The thickness of a film with (100) faces at which ZnAlNO (Pca2_1) reaches the target minimum direct gap

The task is to determine the thickness of a film with (100) faces that brings the minimum direct gap of ZnAlNO (Pca2_1) to 3.135 eV ± 0.010 eV, by calculations with HSEsol in VASP 6.6.1. The structures used here are those obtained by relaxation with HSE06. Runs can be performed at 5.5, 8.2, 11 and 13.7 Å and at no other settings.

The first run, at 5.5 Å, gives 3.301 eV. A value too high at the extreme setting leaves settings on one side only. Of these, 11 Å comes next. Its result is 3.046 eV. The results at 5.5 Å and 11 Å bracket the target, so the next run is at 8.2 Å, between them. It yields 3.141 eV. The search ends here, after three runs. The result is within the tolerance.